The aim of this part was to find the biaxial strain in the (010) plane at which the volume per atom of Na2In2S3 (C2/m) reached 24.32 Å³, within 0.04 Å³. To answer this, calculations were run with PET-MAD-S 1.6 in UPET 0.3.1. Calculations could be done only for the settings -0.8, 0, +0.8 and +1.6 %, and no values between or beyond these were available.

I started at 0 %, which gave 24.59 Å³. At this point the value was too high. From physics, stretching a crystal usually gives it more volume. Following this, -0.8 % was run next and gave 24.30 Å³. Since this lay within the tolerance, no further runs were needed, and two runs had been made in total. By interpolating between the runs, I estimated that exactly 24.32 Å³ would be reached at about -0.745 %.